**Tuning the volume per atom of WMo2 (Fmmm) by varying the strain along [010] under uniaxial stress**

Which strain along [010] under uniaxial stress brings the volume per atom of WMo2 (Fmmm) to 16.06 Å³ within 0.01 Å³? PBE runs in VASP decide it. Only -2, -1, 0, +1 and +2 % are available as settings.

The first setting, −1 %, gives 15.88 Å³. Value too low. Because stretching a crystal usually gives it more volume, the search moves to +1 %. Result: 16.00 Å³. By a linear estimate the target lies at about +2.0 %. Next run at +2 %, the nearest setting: 16.06 Å³. This lies within tolerance. No further runs are needed.